Point defects in crystals that contain tantalum screened for a target change in volume per atom

This search covers 13 point defects in crystals that contain tantalum. The goal is a change in volume per atom of 5.0 %, within 0.1 %. Candidates are calculated one at a time with EAM in LAMMPS 22 Jul 2025.

We start from known values. The table shows the distance to the site's neighbours of each candidate, taken from earlier calculations.

<table>
<tr><th>candidate</th><th>crystal structure</th><th>defect</th><th>mean distance to neighbours (Å)</th></tr>
<tr><td>TaNi5</td><td>F-43m</td><td>Fe-doped, cell of 24 atoms</td><td>2.757</td></tr>
<tr><td>Ta2Al5Ag</td><td>P4/mmm</td><td>Pb-doped, cell of 32 atoms</td><td>3.091</td></tr>
<tr><td>TaWMo</td><td>I4mm</td><td>Zr-doped, cell of 27 atoms</td><td>2.982</td></tr>
<tr><td>Ta3WMo3</td><td>R3m</td><td>Ti-doped, −2.25% biaxial strain in the (0001) plane, cell of 28 atoms</td><td>2.943</td></tr>
<tr><td>Ta3WMo2</td><td>Amm2</td><td>25% Ag</td><td>2.998</td></tr>
<tr><td>TiTaMo6</td><td>P4/mmm</td><td>Pb-doped, cell of 32 atoms</td><td>2.857</td></tr>
<tr><td>TaCo3</td><td>Cu3Au type</td><td>W-doped, cell of 32 atoms</td><td>2.591</td></tr>
<tr><td>TaPd3</td><td>I4/mmm</td><td>Ti-doped, cell of 36 atoms</td><td>2.821</td></tr>
<tr><td>TiTaAl6</td><td>P4/mmm</td><td>W-doped, +1% biaxial strain in the (001) plane, cell of 32 atoms</td><td>2.882</td></tr>
<tr><td>TaW3Mo2</td><td>Cm</td><td>25% Zr</td><td>2.782</td></tr>
<tr><td>TaMo4</td><td>I4/m</td><td>Zr-doped, cell of 25 atoms</td><td>2.779</td></tr>
<tr><td>TaW</td><td>Cmmm</td><td>12.5% Fe</td><td>2.731</td></tr>
<tr><td>Ta15W</td><td>Pm-3m</td><td>Zr-doped, cell of 32 atoms</td><td>2.902</td></tr>
</table>

Earlier data on point defects in crystals that contain tantalum help here. In these, the change in volume per atom is mostly larger where the distance to the site's neighbours is larger. This tells us which candidate to try.

We start with Ti-doped TaPd3. The result is 0.0 %. The result is below the target. The next candidate should have a larger distance to the site's neighbours. We take Ta3WMo2 with 25% Ag, whose distance to the site's neighbours is 2.998 Å. It gives 1.5 %. Too low. We move to a larger distance to the site's neighbours and choose Pb-doped Ta2Al5Ag (3.091 Å). The result is 5.0 %. This is the crystal we were looking for. The search stops here.